**Choice of strain along [0001] under uniaxial stress for a target volume per atom in AlGa4InN6 (P3m1)**

We look for the strain along [0001] under uniaxial stress at which AlGa4InN6 (P3m1) has a volume per atom of 11.671 Å³, within 0.009 Å³. The runs use PBEsol in VASP 6.6.1. The set of settings for which results can be obtained is limited to -3, -2, -1 and 0 %.

First run: 0 %, result 11.860 Å³. The last result is too high, and stretching a crystal usually gives it more volume. Accordingly, -2 % is tried next. It yields 11.730 Å³. The linear estimate from the last two runs is about -2.9 %. The next run is at the nearest setting, -3 %, and gives 11.670 Å³. This meets the target 11.671 Å³ within the tolerance. The search ends, having taken three runs.